We look for the biaxial strain in the (0001) plane that brings the minimum direct gap of NiO2 (R-3m) to 1.19 eV, to within 0.01 eV, with PBE+D3(BJ) calculations run in VASP 6.6.1. Runs can be done only at -1.2, 0, +1.2 and +2.4 %.

Starting point: 0 %, giving 1.14 eV. The value is too low, and with only one run the direction is open, so a second run is made at +1.2 %. Result: 1.08 eV. From a straight line through the last two points, the target lies at about −1.0 %. At −1.2 %, the nearest available setting, the run gives 1.19 eV. That meets the target 1.19 eV within the tolerance. Search complete after three runs.